Using CP2K 2026.2 at the PBE level, we search for the biaxial strain in the (0001) plane at which GaIn3O6 (R3) attains a mean nearest-neighbour distance of 2.064 Å, to within 0.001 Å. No settings other than -3, -2, -1 and 0 % were included in the calculations.

The first calculation, at 0 %, gives 2.083 Å.

The present value is too high. Because stretching a crystal usually moves its atoms apart, the appropriate next setting is -2 %, and this yields 2.064 Å.

Agreement with 2.064 Å is thus achieved within the tolerance, concluding the search after two runs.